The volume per atom of GaSb (zinc blende) depends on the strain along [110] under uniaxial stress, and the task is to find the setting at which it equals 29.77 Å³ within 0.02 Å³. All calculations use PBE in VASP. It should be kept in mind that the runs are restricted to the settings -1.5, -0.75, 0, +0.75 and +1.5 %.

Starting at 0 %, the calculation returns 30.01 Å³.

So far the value is too high. Since stretching a crystal usually gives it more volume, the next setting should lie on the side that corrects this, and -1.5 % was chosen. It gave 29.77 Å³.

With this result the target of 29.77 Å³ is met within the tolerance, and the search ends.